The task is to pick from 12 crystals that contain aluminium one whose bulk modulus is 195.62 GPa, to within 6.00 GPa. I run PET-MAD-S 1.6 calculations in UPET for one candidate after another.

Here is the formation energy of each candidate as known from earlier calculations.

| candidate | structure | formation energy (eV/atom) |
|---|---|---|
| AlCdS2F | P4/mmm | -1.48 |
| GaAl3N4 | Pm | -1.41 |
| Al2Ga2SbN3 | Pm | -0.54 |
| Al2InB3N6 | P31m | -0.72 |
| Nb3Al3C5 | P6_3/mmc | -0.44 |
| AlGa3Sb3P | Pmm2 | -0.29 |
| ScAl5N6 | P3m1 | -1.64 |
| AlGa4N5 | R3m | -0.87 |
| AlAg | WC type | -0.02 |
| Ti2AlAg | P3m1 | -0.05 |
| Al10Sb5As4P | P1 | -0.41 |
| Sc2AlN3 | P-3m1 | -1.93 |

Among crystals that contain aluminium, a higher formation energy has mostly gone with a lower bulk modulus in earlier results, and this guides my choice.

I start with Ti2AlAg, whose bulk modulus comes out as 90.66 GPa.

Too low. I move to a lower formation energy and choose AlGa4N5 (-0.87 eV/atom), which gives 192.99 GPa.

This crystal meets the requirement, and the search ends.